Biaxial strain in the (100) plane as a handle on the mean nearest-neighbour distance of TaNbSb2O10 (Pm)

We look for the biaxial strain in the (100) plane at which TaNbSb2O10 (Pm) has a mean nearest-neighbour distance of 1.9268 Å, within 0.0020 Å, using PET-OMAD-S in UPET 0.3.1. We can run the calculations at -1.5, -0.75, 0, +0.75 and +1.5 %, and at no other settings.

The search begins with a run at 0 %, which gives 1.9195 Å. Because stretching a crystal usually moves its atoms apart, a value that is too low calls for +0.75 % next. This run gives 1.9279 Å. This meets the target of 1.9268 Å within the tolerance, so no further runs are needed. In total the search took two runs. If we interpolate between the runs, 1.9268 Å itself corresponds to about +0.652 %.